**Band gap across crystals of space group R-3m that contain chlorine and the search for a target value**

The question here is which of 11 crystals of space group R-3m that contain chlorine has a band gap of 1.908 eV, within 0.200 eV. The band gap is calculated with vdW-DF-cx in SIESTA, one candidate at a time. The table below lists the volume per atom for each candidate, taken from earlier calculations.

```
candidate  volume per atom (Å³)
CdCl2                      24.7
PdCl2                      20.1
CoCl2                      19.8
NiCl2                      19.3
ZrNCl                      17.1
PdBrCl                     21.7
K2BrCl                     33.8
Li4PCl                     18.6
K5ICl4                     33.7
MnCl2                      22.3
Cd2I3Cl                    33.5
```

Among crystals of space group R-3m that contain chlorine, a larger volume per atom has mostly gone with a larger band gap in earlier results. That helped decide which candidate to try. Starting with K5ICl4, the result was 3.825 eV. The value is too high, so the next choice was CdCl2, whose volume per atom is smaller at 24.7 Å³. It came out at 3.538 eV. Too high, so the search moved to a smaller volume per atom. The next candidate, Li4PCl with 18.6 Å³, gave 0.656 eV. The linear estimate from the last two results is a volume per atom of about 21.2 Å³. The remaining candidate nearest to that is PdBrCl, at 21.7 Å³, and it gave 0.000 eV. Against the rule of thumb, PdBrCl took the result further from the target. So the volume per atom is only part of the picture, and the search continues. Since the result is below the target, I moved to a larger volume per atom and took MnCl2 (22.3 Å³), which gave 1.788 eV. Since that is close enough to 1.908 eV, this crystal is the one the search was meant to find, and the search ends after five runs.